Setting biaxial strain in the (001) plane to reach a chosen mean nearest-neighbour distance in Al2NiRu (P4/mmm)

At which biaxial strain in the (001) plane does the mean nearest-neighbour distance of Al2NiRu (P4/mmm) reach 2.499 Å, within 0.002 Å? This is determined here through PBEsol calculations in VASP 6.6.1. The admissible settings are limited to -3, -2, -1 and 0 %.

The search begins at 0 %, which gives 2.534 Å.

At this stage the result is too high. It is known that stretching a crystal usually moves its atoms apart. The search therefore moves to -2 %, where the value is 2.510 Å.

On a linear estimate from the last two runs, about -2.9 % is required. The run at -3 %, closest to this, gives 2.498 Å.

The search is complete after three runs: -3 % gives 2.498 Å, meeting the target.